**Finding the pressure that gives NiCuTeSe (R3m) the lattice parameter c we want**

So, for NiCuTeSe (R3m): which pressure brings its lattice parameter c to 17.03 Å, to within 0.04 Å? We'll work it out with PBEsol, using VASP 6.6.1. The runs are limited to 0, 4, 8 and 12 GPa, with nothing in between.

The first run, at 0 GPa, gives 17.76 Å. So far the result is too high. The physics helps here: pressure usually shortens the lattice parameters. Following that, we pick 8 GPa, which comes out at 17.25 Å. A linear estimate based on the last two runs says about 11.5 GPa. The nearest setting we have is 12 GPa, giving 17.04 Å. That's within the tolerance of the target, so we can stop here.